Suppose a density of 3.78 g/cm³ is required, within 0.20 g/cm³. Which of 10 crystals of three elements provides it? We calculate candidates one at a time, using the unnamed plane-wave code with rVV10.

We start from the mean atomic mass, which is known for all candidates:

| candidate | mean atomic mass (u) |
|---|---|
| Zn3Sn5O8 (P4mm) | 57.36 |
| ZrSiS4 (P2/m) | 41.26 |
| ZrSn3Se8 (P2/m) | 89.93 |
| Hf4Te7S (P3m1) | 136.60 |
| H2C3S2 (P2_1/c) | 14.60 |
| ZrSnTe4 (P2/m) | 120.06 |
| TiVS4 (P-3m1) | 37.84 |
| HfVSe4 (P-3m1) | 90.89 |
| H3C4S (P2_1/c) | 10.39 |
| TaWS4 (R3m) | 82.17 |

Since earlier results for crystals of three elements show that a higher mean atomic mass mostly comes with a higher density, the mean atomic mass serves as a guide.

We begin with TaWS4 and obtain 7.12 g/cm³. To bring the value down, H2C3S2 is calculated (mean atomic mass 14.60 u, lower): 1.78 g/cm³. The last two results, joined by a straight line, point to a mean atomic mass of about 39.91 u. Nearest among those left is ZrSiS4 (41.26 u), which yields 3.27 g/cm³. Drawing a straight line through the last two points suggests a mean atomic mass of roughly 50.39 u. We take Zn3Sn5O8, with 57.36 u, and obtain 5.49 g/cm³. After four runs, the search stops. Given the results and the guiding rule, the wanted crystal should have a mean atomic mass between 41.26 u and 57.36 u, yet no candidate still untried lies in that range. Of all the crystals computed, ZrSiS4 came closest, with 3.27 g/cm³.